At which biaxial strain in the (001) plane does the mean nearest-neighbour distance of PtS (P4_2/mmc) come to 2.3009 Å, within 0.0006 Å? PET-OMAD-S calculations in UPET were used to find out. No runs could be made outside the settings -1.5, -0.75, 0, +0.75 and +1.5 %.

Run one was done at −1.5 % and gave 2.2998 Å. Because stretching a crystal usually moves its atoms apart, and because the value so far was too low, the search continued with −0.75 %. This run gave 2.3026 Å. Although 2.3009 Å fell between the results for −1.5 % and −0.75 %, neither was within the tolerance, and these two settings were adjacent. The closest run was −1.5 %, which gave 2.2998 Å. By linear interpolation, the target corresponded to about −1.21 %.